For GaBSbAs (R3m), we search for the biaxial strain in the (0001) plane that gives a density of 5.616 g/cm³, within 0.010 g/cm³, using PBEsol as implemented in Quantum ESPRESSO 7.5. We compute this quantity only at 0, +0.8, +1.6 and +2.4 %.

The first run, at 0 %, gives 5.684 g/cm³. The value so far is too high. Since stretching a crystal usually lowers its density, the next run uses +1.6 %, which gives 5.534 g/cm³. Drawing a straight line through the two latest results places the target at about +0.73 %. At the nearest setting, +0.8 %, we find 5.610 g/cm³. The result meets the tolerance, and no further runs are needed.